### A search among crystals that contain arsenic for a given cohesive energy

Calculations with AFQMC in the unnamed code with VASP 6.6.1 are made one candidate at a time to find which of 9 crystals that contain arsenic has a cohesive energy of 3.294 eV/atom, within 0.050 eV/atom. The geometries used here had been relaxed with r2SCAN. The candidates and their known mean atomic mass are as follows.

```
candidate    structure  mean atomic mass (u)
B4AsP3              Cm                 26.39
AlInSbAs          P3m1                 84.62
GaAs       zinc blende                 72.32
Li9SbAs2          Immm                 27.84
Al3InAs4          Amm2                 61.93
BAs        zinc blende                 42.87
GaAs          wurtzite                 72.32
BaBiAsO6          P312                 57.47
AlAs          wurtzite                 50.95
```

In earlier results for crystals that contain arsenic, the cohesive energy is mostly lower when the mean atomic mass is higher. This relation is used to select the next candidate.

1. The search starts with Al3InAs4, which gives 3.683 eV/atom.
2. Since the value exceeds the target, a crystal with a higher mean atomic mass is chosen next. This is GaAs (zinc blende), at 72.32 u, which gives 3.391 eV/atom.
3. The value lies above the target, so AlInSbAs, whose mean atomic mass is higher at 84.62 u, is calculated next. It gives 3.319 eV/atom.

This crystal therefore meets the criterion, and the search stops after three runs.